The task is to find, among 11 crystals that contain manganese, a crystal whose maximum lasting d-shell moment is 2.5 μB, allowing a deviation of 0.1 μB. We calculate the candidates one after another with PBEsol+DMFT in w2dynamics 1.1.5 on the bands of Quantum ESPRESSO 7.5. Before these calculations were made, the structures were relaxed with r2SCAN. The DMFT results are for the paramagnetic state at 600 K.

Earlier calculations have already given the maximum instantaneous d-shell moment of every candidate. These values are collected in the following table.

```
candidate,max. instantaneous moment of a d shell (μB)
Mn3Ge (Cu3Au type),3.2
MnB2 (R-3m),1.9
Ti2MnCoSb2 (R3m),2.6
Sr3Mn2O5 (Immm),4.6
MnCo5Ni2 (I4/mmm),3.4
Mn4In5Ni (P4/mmm),3.7
Mn3WO6 (R-3),4.8
MnCoGe (P6_3/mmc),3.4
Mn4Al5Ni (P4/mmm),3.0
SrMnSn (P4/nmm),4.7
Mn4Ga5Ni (P4/mmm),3.2
```

For crystals that contain manganese, earlier results suggest a simple rule: where the maximum instantaneous d-shell moment is larger, the maximum lasting d-shell moment is mostly larger as well. We let this rule guide the search.

The first candidate is MnCoGe, with a calculated maximum lasting d-shell moment of 3.1 μB.

The result exceeds the target. Following the rule of thumb, we move to a smaller maximum instantaneous d-shell moment and calculate Mn4Al5Ni, whose maximum instantaneous d-shell moment is 3.0 μB. The result is 2.5 μB.

Since the value lies within the tolerance, this is the crystal we set out to find. In total the search required two runs.